Among 15 crystals that contain silicon, we look for one whose mean nearest-neighbour distance lies within 0.03 Å of 1.87 Å. The calculations use VASP 6.6.1 at the rev-vdW-DF2 level, one candidate at a time. The candidates, with their known values of mean atomic mass, are as follows.

```
candidate   structure  mean atomic mass (u)
InSiTe3         P-31m                 105.1
SiSbI            P3m1                  92.2
PtSiSnC          P3m1                  88.5
Si7PbC4          P3m1                  37.7
Si3C2            Imm2                  21.7
MgSiN2          P-6m2                  20.1
SiS2             Ibam                  30.7
Si5GeC4          P3m1                  26.1
Ni2Pt2SiGe       P4mm                 101.4
CaSiN2          P-6m2                  24.0
CoNiSi4          R-3m                  38.3
ZrSiC2          P-6m2                  35.8
TaSiC2            R3m                  58.3
Ti2TaNbSi4       Pmmm                  60.2
NbSi4Ge4C         R3m                  50.8
```

The choice of candidate is guided by earlier results for crystals that contain silicon: in these, the mean atomic mass and mean nearest-neighbour distance mostly rise together, so a higher mean atomic mass points to a larger mean nearest-neighbour distance.

The search starts with Si5GeC4. Its mean nearest-neighbour distance comes out at 1.94 Å. As the value exceeds the target, a crystal with a lower mean atomic mass is chosen next. This is MgSiN2, at 20.1 u, and the result is 1.87 Å. This is the crystal the search was looking for, so it ends here.